### Finding the pressure that gives FeW (Cmmm) a chosen lattice parameter b

The target is a lattice parameter b of 4.130 Å for FeW (Cmmm), within 0.004 Å, and the variable to adjust is the pressure. Each run was a calculation with PBEsol in Quantum ESPRESSO. For this part of the report, the only settings that could be modelled were 0, 5, 10 and 15 GPa.

The first run, at 0 GPa, gives 4.181 Å.

It is known that pressure usually shortens the lattice parameters. As the result up to this point was too high, this pointed towards 5 GPa, which gave 4.154 Å.

The last two runs, joined by a straight line, point to about 9.4 GPa. At 10 GPa, the closest setting to that, the value is 4.131 Å.

The result is within the tolerance of the target, so the search finished after three runs.